# Finding the share of In replaced by Sc that sets the band gap of InCuO2 (R-3m)

At what share of In replaced by Sc does the band gap of InCuO2 (R-3m) reach 2.5 eV, to within 0.1 eV? We answer this with calculations using DD-RSH-CAM in the unnamed code. It should be borne in mind that the atomic positions and cell shapes come from a prior relaxation with HSE06. It should be borne in mind that the computations are limited to 0, 33.3, 66.7 and 100 %.

At 100 % the calculation gives 4.7 eV.

The opening run, at an extreme setting, gave too high a value. That leaves settings on a single side. Next is 33.3 %, with a result of 3.2 eV.

From a linear estimate, about 2 % should hit the target. The closest available setting is 0 %, and its result is 2.5 eV.

This is within the tolerance, so the search stops here.

For reference, the following table gathers every run made in this exercise, in the order performed.

```
share replaced (%)  band gap (eV)
100                           4.7
33.3                          3.2
0                             2.5
```